For NiPtSi (half-Heusler), we look for the biaxial strain in the (110) plane at which the volume per atom comes to 13.969 Å³, allowing 0.030 Å³ either way. We use PBEsol in VASP for each calculation. One practical point before we go on: calculations can be done only at -3, -1.5, 0, +1.5 and +3 %.

The calculation at 0 % comes first and gives 13.740 Å³. The current result is too low. We can use what we know, namely that stretching a crystal usually gives it more volume, to pick +1.5 % as the next setting. It gives 13.886 Å³. If we draw a straight line through the last two results, it hits the target at about +2.4 %. We run the nearest available setting, +3 %, and get 13.984 Å³. Good, that lies within the tolerance of the target value. The search ends here.

To sum up, this table shows each run we made, in the same order as in the text.

```
strain (%)  volume per atom (Å³)
0                         13.740
1.5                       13.886
3                         13.984
```